### Picking one of the crystals of three elements by its band gap

Which of these 8 crystals of three elements has a band gap of 3.742 eV, within 0.100 eV? To find out, I calculate the band gap for one candidate at a time with PBE in SIESTA 5.4.2. The relaxation of the structures was done separately, with PBEsol, before these calculations. We already know the mean atomic mass of all the candidates. They are listed here:

| candidate | structure | mean atomic mass (u) |
|---|---|---|
| TiNbO4 | P2_1 | 34 |
| AlFe2Ir | P4/mmm | 83 |
| Al3InO6 | R3 | 29 |
| Ta6AgAu | Pm-3 | 174 |
| MgZnO2 | Cmmm | 30 |
| ScGa3O6 | R-3 | 35 |
| CuPtSn2 | P-3m1 | 124 |
| Sr3AlN3 | P6_3/m | 47 |

Among crystals of three elements, a higher mean atomic mass has mostly gone with a smaller band gap in earlier results. That helped decide which candidate to try.

First came MgZnO2. Its band gap came out at 2.131 eV.

The value is too low, so the next choice was Al3InO6, whose mean atomic mass is lower at 29 u. It came out at 3.765 eV.

Since that is close enough to 3.742 eV, this crystal is the one the search was meant to find, and the search ends after two runs.